### Search over the pressure for a specified volume per atom in ZrO2 (P4_2/nmc)

The aim here is to find the pressure at which ZrO2 (P4_2/nmc) has a volume per atom of 10.753 Å³, within 0.020 Å³, using PBEsol calculations in Quantum ESPRESSO 7.5. Only the settings 0, 2, 4 and 6 GPa are available for runs in this workflow.

We start at 2 GPa, which gives 10.975 Å³.

At this point the result is too high. It is known that pressure lowers the volume per atom, so the search moves to 6 GPa, obtaining 10.765 Å³.

This meets the target of 10.753 Å³ within the tolerance, which concludes the search.